**Change in volume per atom of point defects in crystals that contain phosphorus: selection of a candidate**

This section searches 13 point defects in crystals that contain phosphorus for a change in volume per atom of -1.7 %, with a tolerance of 0.2 %. The change in volume per atom of each candidate is computed in turn with SIESTA at the LDA level.

Values of the distance to the site's neighbours from earlier calculations are available for the candidates and are summarised below.

```
candidate  crystal structure                                          defect  mean distance to neighbours (Å)
Ga4As3P                P-43m                      Si-doped, cell of 32 atoms                            2.370
CdSnP2                 I-42d                      Ge-doped, cell of 40 atoms                            2.355
AlIn5P6                   Pm                      Hg-doped, cell of 24 atoms                            2.502
SiP2                    Pa-3                       B-doped, cell of 24 atoms                            2.086
InP              zinc blende                      Sc-doped, cell of 32 atoms                            2.517
Ga5As4P                  R3m                                        6.25% Bi                            2.605
GaIn3P4                P-43m                                          25% Te                            2.838
GaIn3SbP3               Pmm2                                        16.7% Sn                            2.716
GaInP2                 P-4m2                                          25% Si                            2.311
In4PN3                  Pmm2                                          25% Hg                            2.284
Al3SbAsP                P3m1                                        16.7% Si                            2.463
GaIn2BiP2               P3m1  25% Se, −1% biaxial strain in the (0001) plane                            2.676
Al2PN                    R3m                                           25% S                            2.306
```

The choice was guided by earlier results for point defects in crystals that contain phosphorus, in which a larger distance to the site's neighbours mostly comes with a larger change in volume per atom.

GaIn3P4 with 25% Te is calculated first. Its change in volume per atom is 11.3 %. The result is too high, so a crystal with a smaller distance to the site's neighbours is chosen next: In4PN3 with 25% Hg, with 2.284 Å. It gives 1.9 %. Too high a value calls for a smaller distance to the site's neighbours. The next candidate, B-doped SiP2 with 2.086 Å, gives -1.8 %. The search ends here, as this crystal fits the target. In total, three runs were made.